### Search over thickness of a hydrogen-capped film with (110) faces for a target minimum direct gap of SiC (zinc blende)

Task: find the thickness of a hydrogen-capped film with (110) faces at which SiC (zinc blende) has a minimum direct gap of 1.70 eV (tolerance 0.04 eV). Calculations are run with PBE in VASP. Prior to these calculations, all structures had been relaxed with PBEsol. Only the settings 6.2, 9.2, 12.3 and 15.4 Å are available for calculation.

Starting at 6.2 Å, a value of 2.44 eV is found.

With the first value too high and the first setting already at the edge of the range, all remaining candidates lie on one side. The run at 9.2 Å followed, giving 2.02 eV.

Right direction, too short a step. A run further on, at 12.3 Å, gives 1.81 eV.

Further in the same direction, at 15.4 Å, a value of 1.69 eV is found.

This meets the target of 1.70 eV within the tolerance. No further runs were made.